Which of 11 crystals of space group Pm has a density of 7.097 g/cm³, within 0.300 g/cm³? The candidates were calculated one at a time with AM05 in VASP 6.6.1 to answer this. For every candidate, the table below gives the mean atomic mass, which was known beforehand.

```
candidate     mean atomic mass (u)
SiC                           20.0
NiPdPt4Si3                   114.4
CdHg5S6                      109.0
Ti2Al3Ag3                     62.5
SiGe5P8                       45.6
Cs4Sn4Br5Cl7                  82.7
Al10Sb3As2P5                  47.0
NiPtIr2Si4                    93.8
Ge4Te2SeS                     82.1
Mg4TeSe2S                     51.9
Al5SbAsP3                     42.5
```

Among crystals of space group Pm, a higher mean atomic mass has mostly gone along with a higher density in earlier results, which served as a guide in this search.

The search begins with Al10Sb3As2P5, which gives a density of 3.329 g/cm³. As the result falls short of the target, Ge4Te2SeS, with a higher mean atomic mass of 82.1 u, is calculated next and gives 5.628 g/cm³. The two most recent results, joined by a straight line, point to a mean atomic mass near 104.5 u, and CdHg5S6, with 109.0 u the closest of those left, gives 7.055 g/cm³. That matches 7.097 g/cm³ within the tolerance, so this crystal is the one being looked for.